Here the task was to find, among 13 crystals that contain aluminium, a crystal with a maximum zone-centre phonon frequency without LO shift of 365.07 cm⁻¹ (tolerance 10.00 cm⁻¹). We worked through them one by one with LDA calculations in the unnamed plane-wave code.

Earlier calculations had already given us the mean nearest-neighbour distance of all the candidates. They are listed here.

```
candidate      structure  mean nearest-neighbour distance (Å)
AlNi           CsCl type                                2.453
AlGa3SbP3           Pmm2                                2.387
AlCuS2          P6_3/mmc                                2.168
Al2SbP3             P3m1                                2.388
Al8Co3Ni4Rh       P4/mmm                                2.446
AlN          zinc blende                                1.880
MnAlNiAu            Pmmm                                2.613
Mg3Al4              C2/m                                2.904
AlIn3P4            P-43m                                2.426
Al3Hg              P-6m2                                2.814
Al2GaInN4            I-4                                1.918
Al2InAs3            P3m1                                2.459
AlP          zinc blende                                2.353
```

Earlier results for crystals that contain aluminium showed that those with a larger mean nearest-neighbour distance mostly had a lower maximum zone-centre phonon frequency without LO shift. We used that to guide the choice.

We picked MnAlNiAu to start with, and it came out at 331.72 cm⁻¹. To bring the value up, the next pick had a smaller mean nearest-neighbour distance. It was Al2InAs3, whose mean nearest-neighbour distance was 2.459 Å, and the result was 369.58 cm⁻¹. So this crystal was the one, and the search ended.